## Screening crystals that contain oxygen by elastic constant C11

To identify which of 11 crystals that contain oxygen has an elastic constant C11 of 290 GPa within 7 GPa, we calculate the candidates one at a time with revPBE in SIESTA.

Earlier calculations report the formation energy of all candidates, and the table below summarises these values.

| candidate | structure | formation energy (eV/atom) |
|---|---|---|
| ZnO | zinc blende | −1.419 |
| CaSiO3 | cubic perovskite | −2.656 |
| ScInO3 | cubic perovskite | −1.757 |
| Ba2TiPbO6 | P4/mmm | −2.370 |
| LiBiO3 | R-3 | −1.003 |
| ScGaO3 | R32 | −2.505 |
| ScAlAg2O4 | P-3m1 | −1.978 |
| GeSiO3 | cubic perovskite | −1.526 |
| ScGaO3 | cubic perovskite | −1.486 |
| SnSiO4 | F-43m | −1.623 |
| ReWO6 | P4/mmm | −1.885 |

Among crystals that contain oxygen, a higher formation energy mostly goes with a lower elastic constant C11 in earlier results. We use this trend to choose the next candidate. We start with Ba2TiPbO6, whose elastic constant C11 comes out at 218 GPa. The value falls short of the target, and we choose CaSiO3, whose formation energy is lower at −2.656 eV/atom. It gives 310 GPa. The last two results place the target at a formation energy of about −2.594 eV/atom on a straight line. Nearest among the remaining crystals is ScGaO3 (R32) (−2.505 eV/atom), which gave 296 GPa. With this result, the search finds the crystal that matches the target of 290 GPa.